# Choosing among crystals that contain aluminium by band gap

Which of 11 crystals that contain aluminium has a band gap of 0.91 eV, to within 0.07 eV? The band gap is calculated for one candidate at a time, with WC in GPAW 26.7.0. Each crystal structure was first relaxed with PBE, and the calculations were then performed on the relaxed structures. For every candidate, the mean atomic mass is already known and is given in the following table.

```json
[
  {"candidate": "Al6GaBP8", "structure": "P-42m", "mean atomic mass (u)": 31},
  {"candidate": "AlGa2InP4", "structure": "Cm", "mean atomic mass (u)": 51},
  {"candidate": "Al4Ga4P7N", "structure": "Cm", "mean atomic mass (u)": 39},
  {"candidate": "ScAlN2", "structure": "P3m1", "mean atomic mass (u)": 25},
  {"candidate": "Y4AlPd4Bi", "structure": "P4/m", "mean atomic mass (u)": 102},
  {"candidate": "AlIn3P4", "structure": "P-43m", "mean atomic mass (u)": 62},
  {"candidate": "InAlN2", "structure": "R-3m", "mean atomic mass (u)": 42},
  {"candidate": "AlInSe3", "structure": "R-3c", "mean atomic mass (u)": 76},
  {"candidate": "Al6As5P", "structure": "P31m", "mean atomic mass (u)": 47},
  {"candidate": "Zn6AlGa3O12", "structure": "Pm", "mean atomic mass (u)": 37},
  {"candidate": "AlNiAgPt", "structure": "P4mm", "mean atomic mass (u)": 97}
]
```

Among crystals that contain aluminium, a higher mean atomic mass has mostly gone with a smaller band gap in earlier results. This helps us decide which candidate to try. First, Y4AlPd4Bi is calculated, giving a band gap of 0.00 eV. To bring the value up, we pick a crystal with a lower mean atomic mass: AlInSe3, at 76 u. This gives 0.00 eV. This is too low, so the next candidate should have a lower mean atomic mass: AlGa2InP4, with 51 u. It gives 1.15 eV. A linear estimate from the last two results suggests a mean atomic mass of about 56 u. Among those left, AlIn3P4 is nearest, with 62 u. Its result is 0.98 eV. That matches the target of 0.91 eV within the tolerance, and the search is complete after four runs.